Calculations with CHGNet 0.3.0 in the chgnet package are used to determine the thickness of a film with (001) faces at which Co (fcc) attains a mean nearest-neighbour distance of 2.439 Å, to within 0.004 Å. It should be kept in mind that the available settings are restricted to 3.5, 8.7, 13.8 and 19 Å, and no calculation can be performed between or beyond them.

At 8.7 Å, the starting point, the result is 2.414 Å.

This is too low, and since a single run does not show which way to go, a second run is made at 13.8 Å. It gives 2.436 Å. The result falls within the tolerance of the target, and the search is complete after two runs.